### Biaxial strain in the (001) plane and the strain normal to the plane of Li2VSe2 (Fmm2)

Problem: determine the biaxial strain in the (001) plane that gives Li2VSe2 (Fmm2) a strain normal to the plane of 1.373 % ± 0.100 %. Method: PET-OMat-S, as run in UPET. Calculations are available only at the following settings: -2, -1, +1 and +2 %.

The search starts at -1 %. The result there is 0.676 %. Result so far: too low. Physical basis for the next step: a crystal that is stretched in a plane usually gets thinner across it. Next setting: -2 %, giving 1.389 %. This meets the target of 1.373 % within the tolerance. The search is complete. If the runs are interpolated, the setting that gives exactly 1.373 % is about -1.98 %.